Which of 17 crystals that contain zirconium has a volume per atom of 21.4 Å³, to within 0.4 Å³? To answer this, the volume per atom is calculated with PBE in VASP 6.6.1 for one candidate at a time. For each candidate, the mean atomic mass is already available and is listed below.

```
candidate            mean atomic mass (u)
ZrMo2N3 (P6_3/mmc)                  54.19
Zr3HfSe8 (P-42m)                    90.33
Zr2MnP2 (P6_3/mmc)                  59.87
ZrSi4GeN8 (P1)                      27.73
ZrVCo6 (P6_3/mmc)                   61.97
NaLaZrHfO6 (I-4)                    52.76
Zr3SiO8 (Pmm2)                      35.81
Zr9Fe2P4 (P4/mbm)                   70.44
Sr2ZrIrO6 (P4/mmm)                  55.47
Zr2TiGe (Heusler)                   75.74
ZrNbRu2 (P4/mmm)                    96.57
ZrCd3 (Cu3Au type)                 107.11
ZrSi5SnC5 (P3)                      34.20
Zr5AlSb3 (P6_3/mcm)                 94.26
Zr5SnN8 (F-43m)                     49.06
ZrTaSi2 (Pmm2)                      82.09
ZrTiSi2O8 (I-4)                     26.94
```

Among crystals that contain zirconium, a higher mean atomic mass has in earlier results mostly gone together with a larger volume per atom. The search draws on this tendency.

1. The search begins with Sr2ZrIrO6, whose volume per atom is calculated to be 13.7 Å³.
2. Being too low, this value points to a crystal with a higher mean atomic mass. ZrNbRu2, with 96.57 u, is calculated next and gives 16.7 Å³.
3. To raise the result, the search moves to a higher mean atomic mass, selecting ZrCd3 (107.11 u). The value obtained is 21.7 Å³.

Accordingly, this is the crystal that was looked for, and no further candidates need be examined.